For Al8Cu4AgIr3 (Cm) we set out to find the biaxial strain in the (100) plane at which its mean nearest-neighbour distance reaches 2.483 Å, within 0.001 Å, by calculation with PET-OMAD-S in UPET. Our runs are restricted to -1, -0.5, 0, +0.5 and +1 %, which means any answer must come from among these points.

Our starting point was 0 %, where the calculation gave 2.486 Å.

Since stretching a crystal usually moves its atoms apart, and the value found so far was too high, the search shifted to -0.5 %, where the result was 2.483 Å.

This lies within the tolerance, so the search ended here after two runs.